Calculations with PBEsol in the unnamed plane-wave code determine at which biaxial strain in the (0001) plane the birefringence of TiZnO3 (R-3) reaches -0.287 within 0.004. Runs exist for -1.2, 0, +1.2 and +2.4 % and for no other setting.

We start at 0 %, which gives -0.237. The result is above the target. To find the direction, a second run is made at +1.2 %, which gives -0.262. A linear estimate from the last two runs puts the target at about +2.4 %. The nearest setting available is +2.4 %, which gives -0.288. The target of -0.287 is thus met within tolerance, after three runs.